The question is at which strain along [0001] under uniaxial stress the density of GaInO3 (R3c) comes to 6.64 g/cm³, within 0.01 g/cm³. The runs use MACE-MPA-0 in MACE. Runs are possible only at 0, +1.5, +3 and +4.5 %.

First run at 0 %. Result: 6.76 g/cm³. The value is too high. We know that stretching a crystal usually lowers its density. So we move to +1.5 %. The result is 6.70 g/cm³. From the last two runs, a straight line puts the target at about +3.0 %. At +3 %, the closest setting, the run gives 6.64 g/cm³. This matches 6.64 g/cm³ within the tolerance. The search stops after three runs.